We search for the pressure that brings the lattice parameter a of YTaPb2O6 (P4/mmm) to 4.1958 Å ± 0.0070 Å. All runs use PBE in VASP. The choice of setting is limited to 0, 4, 8 and 12 GPa.

The search begins at 0 GPa, which gives 4.2192 Å.

The last result is too high, and pressure usually shortens the lattice parameters. The next setting is 4 GPa. It yields 4.1824 Å. No available setting meets the target. The results for the neighbouring settings 0 GPa and 4 GPa bracket 4.1958 Å, but both lie outside the tolerance. 4 GPa comes closest, at 4.1824 Å. Between the two, a straight line gives about 2.5 GPa.